r2SCAN calculations in VASP 6.6.1 are used to find the share of In replaced by Tl that gives In2Te (CdI2 type) a volume per atom of 35.6 Å³. A result within 0.3 Å³ counts as a match. No setting other than 0, 37.5, 62.5, 87.5 and 100 % is open for a run.

The search starts at 37.5 %. The result there is 33.5 Å³.

The value is below the target. A second run at 87.5 % is needed to find the direction. It gives 35.7 Å³.

This is within the tolerance of the target. The search ends.

The setting for exactly 35.6 Å³ is about 85.2 %, by interpolation between runs.